I search 14 crystals that contain aluminium for a band gap of 1.02 eV, within 0.20 eV, calculating each candidate in turn with HSE06 in VASP. The geometries come from a prior relaxation carried out with PBEsol.

The table below lists the mean atomic mass of each candidate, which is already known.

```
candidate	structure	mean atomic mass (u)
AlInAu2S4	P222_1	83
AlInO3	R3m	38
ScAl3N4	Pm-3m	23
AlInBi2	P3m1	140
AlGa5P6	P3m1	47
Al5SbAs4	I-4m2	56
Al4Sb3As	P-43m	69
ScAlO3	R3m	24
LaTiAlGeO6	F-43m	38
YAl4BN6	P3m1	24
AlIn2Sb2P	Imm2	89
Al2Ga3Sb5	Cm	87
La2ScAlO6	I4/m	45
ScAl2InN4	Pm	34
```

The choice follows what earlier results show for crystals that contain aluminium, namely that the band gap tends to fall as the mean atomic mass rises. For YAl4BN6, the first candidate, the band gap comes out as 3.07 eV. That is too high, so I take a crystal with a higher mean atomic mass next: Al4Sb3As, whose mean atomic mass is 69 u. It gives 1.45 eV. A straight line through the last two results puts the target at a mean atomic mass of about 81 u. Of the candidates left, AlInAu2S4 comes nearest, with 83 u, and it gives 1.58 eV. The rule of thumb fails for AlInAu2S4: its result is further from the target. So the mean atomic mass does not settle it, and I keep searching. Since the result is too high, we choose a crystal with a higher mean atomic mass. This is Al2Ga3Sb5, at 87 u. Its result is 1.13 eV. This is the crystal I was looking for, so the search ends here.